Among 10 films that contain aluminium, one with an ionisation energy of 5.170 eV is sought. The tolerance is 0.090 eV. Calculations use LAK in VASP and cover one candidate per run. Structures were not relaxed in this step. They had been relaxed beforehand with PBE. The following table gives the band gap of the candidates. These values come from earlier calculations.

```
candidate          crystal structure                     film  band gap (eV)
Al2GaSb3(11-20)                 P3m1                    8.8 Å           1.08
Al5B5As8P2(11-20)                  –    9 Å, P at the surface           0.82
AlPO4(001)                      P2_1                   13.5 Å           4.97
LiAlO2(001)                 P4_12_12                    6.3 Å           4.36
AlGaInP3(010)                     Cm                    4.0 Å           2.48
Sc3Al2N5(001)                      –  11 Å, Al at the surface           0.86
Al4InAs2P3(11-20)                R3m                    4.0 Å           2.56
AlGa2As3(100)                  I-4m2                    8.1 Å           1.59
AlN(10-10)                  wurtzite                   10.8 Å           3.08
Al2O3(10-11)                    R-3c                    4.0 Å           3.92
```

Earlier results for films that contain aluminium show a trend. Those with a larger band gap mostly have a higher ionisation energy. This guides the choice of candidates.

1. Run 1: LiAlO2(001). Result: 6.690 eV.
2. The value lies above the target. So the next candidate should have a smaller band gap. AlGaInP3(010) is chosen, at 2.48 eV. Its result is 6.017 eV.
3. The last result is too high. A crystal with a smaller band gap is next. This is Al2GaSb3(11-20), with a band gap of 1.08 eV. It gives 4.933 eV.
4. Linear estimate: band gap of about 1.39 eV. Nearest remaining candidate: AlGa2As3(100), at 1.59 eV. Result: 5.430 eV.

Outcome: no crystal found. Range expected for the band gap: 1.08 eV to 1.59 eV. This range follows from the results so far and the search rule. No untried candidate lies within it. Closest result: 4.933 eV, obtained for Al2GaSb3(11-20). Runs made in total: four runs.